At which biaxial strain in the (0001) plane does the minimum direct gap of Al2SbAs (P3m1) reach 0.872 eV, within 0.008 eV? Calculations with MS2 in GPAW 26.7.0 answer this. The atomic positions and cell shapes are relaxed beforehand with PBEsol. Each candidate setting must come from this list: -3, -2, -1 and 0 %.

At −1 %, the calculation returns 0.939 eV. Too high. To find the direction, we add a run at 0 % and obtain 0.870 eV. That is within the tolerance, so the search stops here.